Screening films that contain carbon by work function

The aim is to find, among 10 films that contain carbon, a crystal whose work function is 2.367 eV within 0.080 eV. We use PBE in VASP 6.6.1 and calculate one candidate at a time. Earlier calculations give the mean nearest-neighbour distance for every candidate, as listed here.

| candidate | crystal structure | film | mean nearest-neighbour distance (Å) |
|---|---|---|---|
| TaW2CN2(010) | Amm2 | 4.4 Å | 2.09 |
| HfTa2C3(10-10) | P-3m1 | 5.5 Å | 2.04 |
| Hf5CN4(001) | I4/m | 6.8 Å | 2.21 |
| ZrHfCN(11-20) | P3m1 | 9.6 Å | 2.20 |
| ZrNbC2(001) | – | 9 Å, Zr at the surface | 2.23 |
| Hf5C2N3(100) | R-3m | 11.1 Å | 2.18 |
| Zr2HfCN2(001) | Immm | 19.6 Å | 2.25 |
| VWC(100) | Pmn2_1 | 5.9 Å | 2.00 |
| Si3GeC2(100) | I-4m2 | 8.2 Å | 1.96 |
| LaNiC2(010) | Amm2 | 6.9 Å | 1.83 |

Among films that contain carbon, a larger mean nearest-neighbour distance has in earlier results mostly gone with a smaller work function, and we use this to pick the next candidate.

First we calculate Si3GeC2(100) and obtain 4.484 eV. Too high, so we pick a larger mean nearest-neighbour distance. For Zr2HfCN2(001), with 2.25 Å, we get 2.407 eV. This crystal meets the target of 2.367 eV, so the search stops after two runs.